A wanted mean nearest-neighbour distance for Al3SbAs2 (P3m1): finding the right biaxial strain in the (0001) plane

In this example, the biaxial strain in the (0001) plane is sought at which the mean nearest-neighbour distance of Al3SbAs2 (P3m1) reaches 2.505 Å, within 0.002 Å. The question is answered by calculations with PBE in VASP. Calculations can be run only at the following settings: -4.5, -3, -1.5 and 0 %.

First, the calculation is run at -3 %, giving 2.495 Å. A value that is too low has been obtained. As stretching a crystal usually moves its atoms apart, the next run is made at 0 %. This run yields 2.515 Å. By a linear estimate through the last two points, about -1.5 % would be needed. The run is therefore made at -1.5 %, the nearest available setting, and gives 2.506 Å. The result is close enough to the target, 2.505 Å, and no further runs are needed. In total, three runs were made.